At what strain along [0001] under uniaxial stress does the minimum direct gap of ZnCdSeS (P3m1) reach 1.140 eV within 0.007 eV? Runs with LDA in CP2K 2026.2 settle this. Calculations are available only at -3.6, -2.4, -1.2 and 0 %, so the answer must be chosen from these settings.

The first run, at 0 %, gives 1.030 eV.

The opening run, at the outermost setting, returned a value that is too low. The remaining candidates all lie on one side of it, so -1.2 % follows, with a result of 1.088 eV.

A straight line through the two latest results gives about -2.3 % for the target. The nearest available setting, -2.4 %, yields 1.140 eV.

This meets the target of 1.140 eV within the tolerance, and no further runs are needed.